For AlB3N4 (Imm2), the pressure giving a lattice parameter b of 11.6330 Å, within 0.0800 Å, was sought. The runs used PBE+D3(BJ) in the unnamed plane-wave code. Runs were available for 0, 2, 4 and 8 GPa, and only for these.

At 2 GPa, the starting point, the result was 12.1045 Å. The result up to this point was too high, and pressure usually shortens the lattice parameters. The search accordingly moved to 4 GPa, where the value was 11.6824 Å. With this the target of 11.6330 Å was met within the tolerance, and the search stopped.